Finding a target band gap among crystals of space group Cm that contain phosphorus

This part of the data set asks which of 15 crystals of space group Cm that contain phosphorus has a band gap of 1.155 eV, within 0.070 eV. The band gap is calculated for one candidate at a time with r2SCAN in VASP. The following table shows the mean atomic mass of all candidates, known in advance.

```
candidate,mean atomic mass (u)
TaNbP2,84
Al6GaP7,32
In5AsP4,77
Nb4As3P,78
Ga8AsP7,53
AlIn6As6P,85
Al3InBP5,36
Al3SbPN,41
Ga3InAsP3,61
Ga4InP5,55
TaNb5P6,69
Ga2In2SbP3,73
Al2In2BP5,45
TaVWP3,85
Al4SbP3,40
```

Within crystals of space group Cm that contain phosphorus, previous results show an opposite trend between the two properties: as the mean atomic mass increases, the band gap mostly decreases. The next candidate is chosen with this in mind.

Al3SbPN is calculated first, with a result of 0.000 eV.

The last result is too low, so a crystal with a lower mean atomic mass is next: Al6GaP7, whose mean atomic mass is 32 u. It gives 1.919 eV.

A linear estimate from the last two results places the target near a mean atomic mass of 36 u. The closest remaining candidate is Al3InBP5, at 36 u. It gives 1.158 eV.

With this result the search is complete. It took three runs in total.